**Tuning the density of SiO2 (P3_221) by pressure**

Using non-SCC DFTB in DFTB+, we search for the pressure at which SiO2 (P3_221) has a density of 3.5 g/cm³, to within 0.1 g/cm³. Calculations are available only at 0, 4, 8 and 16 GPa.

We begin at 4 GPa, which gives 3.0 g/cm³. It is known that pressure raises the density. As the result was too low, the search moved to 16 GPa and obtained 3.5 g/cm³. The target of 3.5 g/cm³ is thus met within the tolerance, and the search stops here.